We look for the share of Zr replaced by Hf that brings the mean nearest-neighbour distance of Zr3TiO8 (P-43m) to 2.0124 Å, within 0.0004 Å, calculating each setting with PBE in VASP. Only the settings 0, 33.3, 66.7 and 100 % are available, so the search is limited to these values.

First setting: 66.7 %. Result: 2.0048 Å. Since the value is too low and one run cannot tell the direction, we also run at 33.3 %. The result is 2.0053 Å. We keep going in the same direction, to 0 %, since the last step did not go far enough. The result is 2.0126 Å. The result matches the target within the tolerance, so we stop here. Interpolation between the runs puts the exact value of 2.0124 Å at roughly 0.9 %.

All runs so far are collected in the following table, in chronological order.

\begin{tabular}{lr}
\hline
share replaced (\%) & mean nearest-neighbour distance (Å) \\
\hline
66.7 & 2.0048 \\
33.3 & 2.0053 \\
0 & 2.0126 \\
\hline
\end{tabular}